We next determine the share of C replaced by Si that gives C (diamond) a density of 3.22 g/cm³, within 0.02 g/cm³, through a series of PBE calculations in Quantum ESPRESSO. Runs are available at 0, 37.5, 50, 87.5 and 100 % and at no other settings.

At 0 %, the starting point, the result is 3.50 g/cm³.

Because the first run was already at a limit of the range and came out too high, the remaining choices all fall on one side. 50 % was next in line and produced 3.17 g/cm³.

The linear estimate based on the last two runs is about 42 %. Running at 37.5 %, the nearest setting on offer, gives 3.23 g/cm³.

This is close enough to 3.22 g/cm³ to satisfy the tolerance, and the search stops at this point.